Which of the crystals that contain tin has the wanted volume per atom

We look among 13 crystals that contain tin for one with a volume per atom of 15.997 Å³, within 0.500 Å³. The volume per atom is calculated with PBEsol in VASP 6.6.1, one candidate after another. The known values of the mean atomic mass for all candidates are collected in the table below.

| candidate | mean atomic mass (u) |
|---|---|
| MgZnSn2Se4 (Pm) | 80.4 |
| Nb3Sn (Cu3Au type) | 99.4 |
| AlAg2Sn (P-6m2) | 90.4 |
| ZrSn2Pb3O9 (Cm) | 72.9 |
| InAg9AuSn (P4mm) | 116.8 |
| EuSnN2 (P3m1) | 74.7 |
| SiSn2Pb (Pmm2) | 118.2 |
| Ba2TiSnO6 (Pmm2) | 53.7 |
| CuSnO2 (P4/nmm) | 53.6 |
| AgAu2PdSn16 (P2) | 125.4 |
| InPdSn2 (P-3m1) | 114.7 |
| SiGe2Sn3C2 (P3m1) | 69.2 |
| GeSn (Amm2) | 95.7 |

Earlier results for crystals that contain tin show that those with a higher mean atomic mass mostly have a larger volume per atom. We use this to guide the choice among the candidates.

The search opens with InPdSn2, which gives 23.663 Å³. We are above the target, so a crystal with a lower mean atomic mass comes next. For MgZnSn2Se4, with 80.4 u, the value is 26.576 Å³. With MgZnSn2Se4 the value moves away from the target, which shows that the mean atomic mass is not the only factor. We carry on with the search. Since the value is too high, we choose CuSnO2, which has a lower mean atomic mass of 53.6 u. The calculation yields 15.832 Å³. After three runs, CuSnO2 gives 15.832 Å³, close enough to 15.997 Å³ to end the search.